Which of 11 crystals that contain potassium reaches a formation energy of -1.9738 eV/atom, within 0.0900 eV/atom? We answer this with SevenNet-l3i5 in SevenNet 0.13.0, calculating one candidate at a time.

Each candidate already has a mean nearest-neighbour distance from earlier calculations. The table collects these values.

```
candidate	structure	mean nearest-neighbour distance (Å)
KTaF6	P4_2/mcm	2.020
KLaZr2O6	Amm2	2.198
RbKCd2F6	Fm-3m	2.429
K2NbSbO6	Amm2	2.147
KS	P-62m	2.669
KHf2AlS5O	Amm2	2.305
KPbCl3	cubic perovskite	3.084
K3BrCl2	Immm	3.204
KNa2S3	Amm2	2.553
K2OsBrF5	I4mm	2.231
KNaNb2O6	R3m	2.064
```

The search draws on a trend from earlier results: crystals that contain potassium with a larger mean nearest-neighbour distance mostly have a higher formation energy. For KPbCl3, the first candidate, the calculation yields -1.4667 eV/atom. Too high, so we choose KS, whose mean nearest-neighbour distance is smaller at 2.669 Å. Its result is -0.9647 eV/atom. Contrary to the rule of thumb, KS moves the result away from the target, so the mean nearest-neighbour distance does not tell the whole story. Since the value is too high, we move to a smaller mean nearest-neighbour distance and calculate K2NbSbO6 (2.147 Å), which yields -1.9862 eV/atom. This is the crystal the search looks for, so the search stops.